**Picking a crystal with a set maximum zone-centre phonon frequency without LO shift from crystals that contain magnesium**

The question is which of 9 crystals that contain magnesium has a maximum zone-centre phonon frequency without LO shift of 534.2 cm⁻¹, within 30.0 cm⁻¹. The maximum zone-centre phonon frequency without LO shift is calculated with SCAN in VASP, one candidate at a time. Based on earlier calculations, the candidates have the following volume per atom:

| candidate | structure | volume per atom (Å³) |
|---|---|---|
| MgBe2P2 | P-3m1 | 14.155 |
| Mg2Pb | antifluorite | 26.810 |
| MgTe | zinc blende | 33.564 |
| Mg2Ge | antifluorite | 21.384 |
| KMgH3 | cubic perovskite | 12.560 |
| Mg2Sn | antifluorite | 25.736 |
| MgTiO3 | cubic perovskite | 11.059 |
| MgZrAl2O6 | P4/mmm | 9.441 |
| KMgF3 | cubic perovskite | 12.390 |

Going by earlier results for crystals that contain magnesium, those with a larger volume per atom mostly have a lower maximum zone-centre phonon frequency without LO shift. This guides which one to try.

I began with KMgH3 and got a maximum zone-centre phonon frequency without LO shift of 1173.3 cm⁻¹.

That is too high, so a crystal with a larger volume per atom comes next: Mg2Sn, whose volume per atom is 25.736 Å³. It gives 221.2 cm⁻¹.

Based on a straight line through the previous two results, a volume per atom of about 21.404 Å³ should do it. That makes Mg2Ge (21.384 Å³) the best choice left, and it gives 260.9 cm⁻¹.

That is too low, so a crystal with a smaller volume per atom comes next: MgBe2P2, whose volume per atom is 14.155 Å³. It gives 531.5 cm⁻¹.

It falls within the tolerance, so the crystal has been found.